How to tune the maximum gap near the Fermi level of CaMg2Sb2 (P-3m1) through the share of Sb replaced by Ge

At which share of Sb replaced by Ge does the maximum gap near the Fermi level of CaMg2Sb2 (P-3m1) reach 0.579 eV? We allow a tolerance of 0.002 eV and find the answer with LDA calculations in CP2K 2026.2. These calculations did not relax the structures themselves. The structures had already been relaxed with PBEsol. Only the following settings are open to us for calculations: 0, 8.33, 16.67 and 25 %. Any answer must come from one of these.

We begin at 0 %. This first run gives 0.769 eV. With 8.33 %, the next run gives 0.690 eV. We chose this setting because the first run, made at one end of the range, gave a value that was too high, which leaves only the settings on one side.

The last two runs define a straight line, and that line reaches the target near 20.0 %. The closest setting on offer is 16.67 %. It gives 0.579 eV. We have reached 0.579 eV within the tolerance, and the search ends here.